The target is a density of 6.049 g/cm³ for NiSi (Pnma), within 0.004 g/cm³. The setting to vary is the biaxial strain in the (001) plane. Each run uses PBEsol in VASP 6.6.1. Only the following settings can be computed: 0, +0.5, +1 and +1.5 %.

At +0.5 %, the first run yields 6.074 g/cm³. The value so far is too high. We know that stretching a crystal usually lowers its density. The next setting is therefore +1.5 %. It gives 6.021 g/cm³. A straight line through the last two runs reaches the target at about +0.97 %. The nearest available setting is +1 %. It gives 6.047 g/cm³. 6.047 g/cm³ is close enough to 6.049 g/cm³. The search ends at +1 %, after three runs.

Each run described above appears once in the next table. The rows follow the order of the calculations.

```
strain (%)  density (g/cm³)
0.5                   6.074
1.5                   6.021
1                     6.047
```